Using r2SCAN in VASP, we vary the biaxial strain in the (0001) plane for MgGeN2 (P3m1) until its volume per atom comes to 12.476 Å³, within 0.030 Å³. Keep in mind that runs can be done only at 0, +1, +2 and +3 %.

The search begins with a run at 0 %, which gives 11.937 Å³. Our value is too low. It is known that stretching a crystal usually gives it more volume. Following that, we try +2 % and obtain 12.307 Å³. From the last two runs, a linear estimate places the target at about +2.9 %. At +3 %, the nearest available setting, we obtain 12.483 Å³. This meets the target of 12.476 Å³ within the tolerance, so no further runs are needed. In total the search took three runs.